Among 13 crystals that contain magnesium, we look for one with a transverse speed of sound of 2.446 km/s within 0.050 km/s. The transverse speed of sound is calculated for one candidate at a time with MACE-MPA-0 in MACE. Previous calculations give the mean nearest-neighbour distance of all candidates. They are shown in the following table.

```
candidate	mean nearest-neighbour distance (Å)
MgGeAsP (I2_12_12_1)	2.4335
MgAlGa3CdO8 (R3m)	1.9857
MgGeSbAs (P1)	2.5548
Mg3Ag (Immm)	2.8588
Mg2AlCuS4 (I-42m)	2.3358
Na4Mg4Sb3P (Cm)	2.7983
MgAl10In (C2/m)	2.8558
KMg2InS4 (I-42m)	2.5592
Mg3ZnSe4 (C2/m)	2.7176
MgZn2Se3 (P3m1)	2.5157
MgZnGeS4 (Imma)	2.4357
MgScGa3CdO8 (R3m)	2.0358
MgZn5O6 (Cm)	1.9969
```

Earlier results are available for crystals that contain magnesium. They show that the transverse speed of sound mostly falls as the mean nearest-neighbour distance rises, so a larger mean nearest-neighbour distance points to a lower transverse speed of sound. This guides the selection.

1. The search starts with MgAlGa3CdO8, which gives 3.500 km/s.
2. The value lies above the target. The next choice is KMg2InS4, with a larger mean nearest-neighbour distance of 2.5592 Å. It gives 2.076 km/s.
3. From a straight line through the last two results, the target lies at a mean nearest-neighbour distance of about 2.4102 Å. The next candidate is MgGeAsP, with 2.4335 Å. Its result is 2.480 km/s.

This crystal is the one that was sought. Its value matches the target of 2.446 km/s within the tolerance.